## Matching a desired minimum direct gap within a set of crystals that contain copper

In this example we ask which of 13 crystals that contain copper has a minimum direct gap of 1.601 eV, within 0.060 eV. The minimum direct gap is calculated for one candidate at a time, using HSE06 in VASP.

The table below lists the formation energy of each candidate, as known from earlier calculations.

```
candidate     structure  formation energy (eV/atom)
CuAgHgSiTe4         I-4                       −0.22
ZnCuAgSiSe4         I-4                       −0.51
CdCuAgSiTe4         I-4                       −0.29
CdCu2GeSe4          I-4                       −0.46
MgCu2GeSe2S2         C2                       −0.67
Al3CuAs2Se2       P-4m2                       −0.72
CaCu2Te2          P-3m1                       −0.83
CaCu2Se2          P-3m1                       −1.04
CuAgHgSiSe4         I-4                       −0.39
In2CuAsSe2        I-4m2                       −0.51
Al3CuAs2Te2       P-4m2                       −0.56
CuSiPS              R3m                       −0.42
Al3CuAs2S2        P-4m2                       −0.77
```

Among crystals that contain copper, a higher formation energy has mostly gone together with a smaller minimum direct gap in earlier results. This helps us decide which candidate to try next. For the first run we choose CdCuAgSiTe4, and obtain 1.156 eV. Since the value is too low, the next candidate should have a lower formation energy. We take CdCu2GeSe4 (−0.46 eV/atom) and find 1.024 eV. Contrary to the rule of thumb, CdCu2GeSe4 moves the result away from the target. We should keep in mind that other factors besides the formation energy play a part. We are below the target, so we look for a lower formation energy. The choice falls on MgCu2GeSe2S2, with −0.67 eV/atom, which gives 1.712 eV. The result lies above the target. We therefore turn to Al3CuAs2Te2, which has a higher formation energy of −0.56 eV/atom, and obtain 1.617 eV. Its value matches the target of 1.601 eV within the tolerance, so this crystal is the one we sought.